Which of 8 crystals of space group P3m1 has a density of 4.37 g/cm³, within 0.06 g/cm³? To find out, the density is calculated with vdW-DF-C09 in SIESTA for one candidate at a time. For every candidate we already know the mean atomic mass, as given in the following table.

| candidate | mean atomic mass (u) |
|---|---|
| Zr2SeS3 | 59.6 |
| Ga2In4Sb5P | 103.2 |
| Ga2In4Sb5N | 101.8 |
| CdSnSb2 | 118.7 |
| Mg2SeS | 39.9 |
| TaVN2 | 65.0 |
| Ga2In4Sb5As | 106.9 |
| ZrTiSeS3 | 52.4 |

We know from earlier results that, within crystals of space group P3m1, a higher mean atomic mass usually comes with a higher density, and we let this guide the choice. The first candidate is Mg2SeS. Its density is 2.66 g/cm³. Too low. Following the rule of thumb, we move to a higher mean atomic mass and calculate TaVN2 (65.0 u), which gives 9.28 g/cm³. From a straight line through the two latest results, the target should be near a mean atomic mass of 46.4 u. The nearest candidate left is ZrTiSeS3, at 52.4 u, with a result of 4.23 g/cm³. A straight line through the last two results puts the target at a mean atomic mass of about 52.7 u. Of the candidates left, Zr2SeS3 comes nearest, at 59.6 u, and it gives 4.35 g/cm³. This is close enough to the target of 4.37 g/cm³, so this is the crystal we set out to find.